## Finding the pressure at which ZrC (NiAs type) reaches a target minimum optical phonon frequency

In this protocol the pressure is varied until the minimum optical phonon frequency of ZrC (NiAs type), calculated with r2SCAN in the unnamed plane-wave code, matches 214.37 cm⁻¹ within 1.00 cm⁻¹. The setup permits computations at 0, 5, 10 and 15 GPa, and no further settings are included in the series.

A first calculation at 15 GPa gives a value of 229.70 cm⁻¹. The extreme setting used in the first run produced a value that was too high, which leaves only one side of the range open. The run with 5 GPa follows and gives 214.87 cm⁻¹. With this value inside the tolerance, the search is complete after two runs.